The pressure at which ZnHgS2 (P3m1) has a mean nearest-neighbour distance of 2.393 Å (tolerance 0.002 Å) is determined from a series of MACE-MPA-0 calculations with MACE. Calculations are available only at 0, 1, 2 and 3 GPa.

Starting at 1 GPa, the value obtained is 2.403 Å.

The result is too high. The next setting, 2 GPa, was taken on the side indicated by the fact that pressure usually brings the atoms closer together. It gave 2.393 Å.

This satisfies the tolerance for the target value 2.393 Å, and the search ends after two runs.